**Strain along [1-100] under uniaxial stress as a means of setting the mean nearest-neighbour distance of SiC (P3m1)**

For SiC (P3m1), the strain along [1-100] under uniaxial stress is sought that yields a mean nearest-neighbour distance of 1.8708 Å, with a tolerance of 0.0020 Å. Answers are obtained from Vashishta calculations carried out with LAMMPS 22 Jul 2025. The available runs are restricted to settings of -2, -1, 0, +1 and +2 %.

A first calculation is made at 0 %, giving 1.8825 Å. The value obtained so far is too high. Since stretching a crystal usually moves its atoms apart, the next run used -2 %, which gave 1.8674 Å. The results at -2 % and 0 % bracket the target. A run at the intermediate setting -1 % gives 1.8751 Å. The search concludes without a suitable setting. Between the neighbouring settings -2 % and -1 % the result passes through the target of 1.8708 Å, yet neither value is within the tolerance. Of the two, -2 % comes closest, with 1.8674 Å, and a linear estimate places the target at roughly -1.6 %.